# Progress on matching a set formation energy among crystals that contain boron

Which of 11 crystals that contain boron has a formation energy of 0.44 eV/atom, within 0.06 eV/atom? To answer this, we calculated the formation energy of the candidates one at a time, with PET-OMAD-S in UPET.

As a starting point, the mean nearest-neighbour distance of each candidate, obtained in earlier calculations, is given in the table below.

```
candidate     structure  mean nearest-neighbour distance (Å)
Ti2NbB6            R-3m                               1.9580
In3B4Sb4As3         R3m                               2.3175
In4B2Sb2AsP3         Cm                               2.3696
Ti6Ga2B           P-62m                               2.5078
LiBSe2             P3m1                               2.0963
B3PC6N2              P1                               1.5852
GaBSb2            P-4m2                               2.3987
AlBN2               R3m                               1.6424
GaAu2Si2B         P-6m2                               2.4306
InBAsP             Pmm2                               2.1786
Sc2AlBN4             Cm                               1.7637
```

Within crystals that contain boron, earlier results show the mean nearest-neighbour distance and the formation energy rising together for the most part, with a larger mean nearest-neighbour distance mostly meaning a higher formation energy, and this informed the order of the search.

A first calculation, for GaAu2Si2B, yielded a formation energy of 0.60 eV/atom. With the value above the target, we moved to In4B2Sb2AsP3, whose mean nearest-neighbour distance of 2.3696 Å is smaller, and found 0.07 eV/atom. Following a straight line through the previous two results, we looked for a mean nearest-neighbour distance near 2.4122 Å. The best match left was GaBSb2, with 2.3987 Å, and it gave 0.25 eV/atom. No crystal matching the target of 0.44 eV/atom was found. According to the rule that steered the search and the values computed so far, the wanted crystal would have a mean nearest-neighbour distance somewhere between 2.3987 Å and 2.4306 Å, and the untried candidates all lie outside this window. The result closest to it was GaAu2Si2B's, at 0.60 eV/atom, after three runs in all.